Tuning the density of WMo3Te2S6 (Imm2) by biaxial strain in the (010) plane

Goal: find the biaxial strain in the (010) plane at which WMo3Te2S6 (Imm2) has a density of 6.224 g/cm³, within 0.030 g/cm³. We use r2SCAN+D3(BJ) calculations in VASP 6.6.1. The data set covers -3, -1.5, 0, +1.5 and +3 % and no other settings.

We start at -3 %. This gives 6.671 g/cm³. Because stretching a crystal usually lowers its density, a value that is too high calls for a move to -1.5 %. The run with -1.5 % gives 6.511 g/cm³. A linear estimate places the target at about +1.2 %. So the next run is at +1.5 %, which gives 6.209 g/cm³. This is within the tolerance. The search ends here.